Finding the pressure at which Sb2TeS2 (I4/mmm) reaches a given lattice parameter c

In this exercise we look for the pressure at which Sb2TeS2 (I4/mmm) has a lattice parameter c of 12.369 Å, within 0.030 Å. The calculations are done with PET-MAD-S 1.6 in UPET 0.3.1. We are restricted to the settings 0, 1.5, 3, 4.5 and 6 GPa, and no other runs can be performed.

A first calculation at 1.5 GPa yields 12.707 Å. So far the value is too high. Since pressure usually shortens the lattice parameters, the next setting should lie on the side that corrects this, and we therefore try 4.5 GPa, which gives 12.465 Å.

If the last two results are joined by a straight line, the target falls at about 5.7 GPa. We calculate at 6 GPa, the available setting nearest to it, and get 12.372 Å. At 6 GPa we obtain 12.372 Å, within the tolerance of the target, and the search is complete after three runs.